# Setting the volume per atom of Mg3ZnSeS3 (Pmm2) by varying the biaxial strain in the (001) plane

We search for the biaxial strain in the (001) plane that sets the volume per atom of Mg3ZnSeS3 (Pmm2) to 22.357 Å³ within 0.030 Å³. Each run uses PET-MAD-S 1.6 in UPET 0.3.1. Calculations are available only at -3, -2, -1 and 0 %.

The first run, at -3 %, gives 22.164 Å³.

The result to date is too low. The next step follows from the fact that stretching a crystal usually gives it more volume. Setting -1 % gives 22.530 Å³.

Fitting a straight line to the last two points gives roughly -1.9 %. The nearest setting we can use is -2 %. It returns 22.353 Å³.

With this result inside the tolerance, the search stops.